We ask at which biaxial strain in the (0001) plane the mean nearest-neighbour distance of ScGe2SbTe5 (P3m1) reaches 2.9501 Å within 0.0020 Å, and answer this with rev-vdW-DF2 calculations in Quantum ESPRESSO 7.5. We compute this quantity only at 0, +1, +2 and +3 %.

Starting at 0 %, we obtain a value of 2.9293 Å. With the current value too low, we turn to +1 %, because stretching a crystal usually moves its atoms apart. This run yields 2.9404 Å.

Drawing a straight line through the two latest results places the target at about +1.9 %. At the nearest setting, +2 %, we find 2.9506 Å. The result meets the tolerance, and no further runs are needed.